For InAgSi2O6 (I-42m), we seek the pressure that yields a minimum direct gap of 1.336 eV to within 0.010 eV, by means of LDA calculations in ABINIT. All structures had been optimised with PBE before the present calculations. No settings other than 0, 4, 8 and 12 GPa were included in the calculations.

Starting at 0 GPa, we obtain 1.053 eV. The starting setting lay at the end of the available range and produced a value that was too low. Only settings on one side are thus admissible, and 8 GPa, tested next, gives 1.250 eV. A linear estimate from the two latest runs gives approximately 11.5 GPa. Running at the nearest available setting, 12 GPa, yields 1.334 eV. The target is reproduced within the tolerance, and the search terminates at this point.